This workflow searches for the strain along [001] under uniaxial stress that brings the density of states near the Fermi level of RuGe (C2/m) to 0.696 states/eV per atom (tolerance 0.001 states/eV per atom). Each run is a PBEsol calculation in SIESTA. Only the settings -2, -1, 0, +1 and +2 % are available for runs in this workflow.

At 0 %, the initial run yields 0.713 states/eV per atom.

Too high. A single run cannot indicate the direction of change, so we try +2 % next, which gives 0.791 states/eV per atom.

Since the result moved away from the target, −1 %, on the opposite side, is tried next and gives 0.696 states/eV per atom.

That is within the tolerance of the target value, and no further runs are needed.